For W4MoAs4C (P3m1), the biaxial strain in the (11-20) plane is adjusted until the calculated mean nearest-neighbour distance lies within 0.0020 Å of 2.4178 Å. All runs use PBEsol in VASP. Calculations are available only at the following settings: -2.25, -1.5, -0.75 and 0 %.

Starting at 0 %, the result is 2.4543 Å. The current result is too high, and stretching a crystal usually moves its atoms apart. The search therefore moves to −1.5 %. Result: 2.4287 Å.

Assuming a straight line through the last two results, the target lies near −2.14 %. The run is made at the closest available setting, −2.25 %, and gives 2.4167 Å. With this result the target of 2.4178 Å is reached within the tolerance, and the search stops.